# A target minimum direct gap among crystals that contain oxygen

The task is to find, among 16 crystals that contain oxygen, a crystal with a minimum direct gap of 2.4 eV, to within 0.1 eV. Each candidate is calculated separately with PBE in VASP. Earlier calculations give the formation energy for every candidate. These values are collected in the following table.

```
candidate	formation energy (eV/atom)
Rb3AuO2 (R-3c)	-0.9832
KYTaAlO6 (P4mm)	-2.8985
ScTa2AlO8 (Imm2)	-3.0199
CaTiAl2O6 (R32)	-2.8744
MgZn6O7 (Cm)	-1.6060
Zn5CdO6 (P-4m2)	-1.3483
LiGaSn2O6 (R3)	-1.7125
MgAl2SiO6 (P-6m2)	-2.4932
Ba3Ti2SnO9 (P4/mmm)	-2.7747
Y2ScNbO7 (Cm)	-3.3371
YNbO4 (I4_1/a)	-3.2121
CaCdSn2O6 (R3)	-1.8532
LaLu2YO6 (R32)	-3.5109
Mg3Zn2CdO6 (Cm)	-1.9623
BaSrTi2O6 (Imm2)	-3.1212
LaAuO2 (P6_3/mmc)	-2.2381
```

Earlier results for crystals that contain oxygen suggest a rule. Those with a higher formation energy mostly show a smaller minimum direct gap, and this steers the choice.

The search begins with LiGaSn2O6, which gives 2.0 eV. The value is too low. Mg3Zn2CdO6, with a lower formation energy of -1.9623 eV/atom, comes next and gives 1.4 eV. Mg3Zn2CdO6 went the wrong way relative to the target. The formation energy does not tell the whole story, so the search continues. We need a higher value and therefore a lower formation energy. The next candidate, Ba3Ti2SnO9 (-2.7747 eV/atom), yields 2.0 eV. Drawing a straight line through the last two results gives a formation energy of about -3.3163 eV/atom for the target. Next, then, is Y2ScNbO7 (-3.3371 eV/atom), with 4.3 eV. The last two results, joined by a straight line, point to a formation energy near -2.8725 eV/atom. Running CaTiAl2O6, whose formation energy of -2.8744 eV/atom is the nearest among those left, gives 2.2 eV. A straight line through the last two results puts the target at a formation energy of about -2.9185 eV/atom. Of those left, KYTaAlO6 comes nearest (-2.8985 eV/atom), and it gives 2.4 eV. This crystal meets the target of 2.4 eV, and the search stops here.